### Screening crystals of space group Cm by density

This entry follows a search among 13 crystals of space group Cm for a density of 8.63 g/cm³, to within 0.30 g/cm³. Each candidate was calculated in turn with PBEsol in GPAW 26.7.0.

The candidates are listed below together with their mean atomic mass, which was already available.

```
candidate     mean atomic mass (u)
TaNb3P4                       72.9
W4Si5Ge3                      91.1
Na3LiS6                       26.8
NaLaZn2Ag2                    84.7
Bi4Te3S3                     131.5
Cs3Rb5O4                      74.2
TaMoCN                        75.7
Si2Ge9Sn                      69.0
Y2SiGeO7                      35.5
Ni3Sn2Sb2                     93.9
Ta2Nb3N5                      71.1
Si7C                          26.1
Al2GaBSb2As2                  66.0
```

Within crystals of space group Cm, the mean atomic mass and the density have mostly risen together in earlier results: a higher mean atomic mass, a higher density. That helps decide where to look.

The search begins with Si7C, which gives 2.51 g/cm³.

The value falls short, which points to a crystal with a higher mean atomic mass. Next is NaLaZn2Ag2 (84.7 u), giving 6.61 g/cm³.

Below the target, so the search turns to a higher mean atomic mass. For Ni3Sn2Sb2, with a mean atomic mass of 93.9 u, the result is 8.81 g/cm³.

That matches the target of 8.63 g/cm³, and the search ends with this crystal.